### Adjusting biaxial strain in the (0001) plane to reach a set effective hole mass for Mo2Se3S (P-3m1)

At which biaxial strain in the (0001) plane does the effective hole mass of Mo2Se3S (P-3m1) come to 1.014 mₑ, within 0.020 mₑ? This is determined by calculations with PBE+D3(BJ) in VASP 6.6.1. Only -1.5, -0.75, 0, +0.75 and +1.5 % are available as settings for the runs.

Run 1 at 0 %: 0.935 mₑ. Below target. A run at +1.5 % is added to determine the direction and returns 0.807 mₑ.

The last two runs, joined by a straight line, point to roughly -0.93 %. Run at -0.75 %: 1.021 mₑ. The search ends here, since the result is close enough to the target. Total: three runs.